Setting the band gap of GePb5O8 (P-1) with the biaxial strain in the (001) plane: a worked example

We want the band gap of GePb5O8 (P-1) to equal 2.84 eV, within 0.01 eV. The setting we vary is the biaxial strain in the (001) plane. Each run is an LAK calculation in VASP 6.6.1. Keep in mind how the structures were prepared. They were relaxed earlier with r2SCAN+rVV10. Only the following settings can be chosen for a run: -2, -1, 0, +1 and +2 %.

First we try 0 %. We obtain 2.71 eV.

We are too low. A single run cannot show the right direction. The second run, at −1 %, gives 2.78 eV.

A linear estimate from the last two runs points to about −1.9 %. We cannot use that exact value. The closest setting is −2 %, and it gives 2.84 eV.

The result is close enough to the target of 2.84 eV. We can stop the search now.